Matching a wanted mean nearest-neighbour distance among crystals of space group Pmmn

Among 14 crystals of space group Pmmn, one is sought whose mean nearest-neighbour distance is 3.1017 Å, within 0.0500 Å. Each candidate is calculated in turn, using PBEsol in GPAW.

The candidates and their known values of mean atomic mass are shown below.

\begin{tabular}{lr}
\hline
candidate & mean atomic mass (u) \\
\hline
MgCu2O3 & 33 \\
Cs3AuGe4 & 111 \\
ScTaSnAs & 105 \\
NaCd & 68 \\
HfMoN2 & 76 \\
Cs3AgGe4 & 100 \\
InCd & 114 \\
Cs3CuGe4 & 94 \\
NaV2O5 & 26 \\
ScAlN2 & 25 \\
TiAl2 & 34 \\
ScTaC2 & 62 \\
LiPb & 107 \\
ZrTiGe2 & 71 \\
\hline
\end{tabular}

Among crystals of space group Pmmn, the mean atomic mass and the mean nearest-neighbour distance mostly rise together. So a higher mean atomic mass points to a larger mean nearest-neighbour distance. This guides the next choice.

First, LiPb is calculated. The result is 3.0235 Å. The value is too low. So the search moves to a higher mean atomic mass. The next candidate is InCd (114 u), which gives 3.1147 Å. The result for InCd is 3.1147 Å. This meets the target.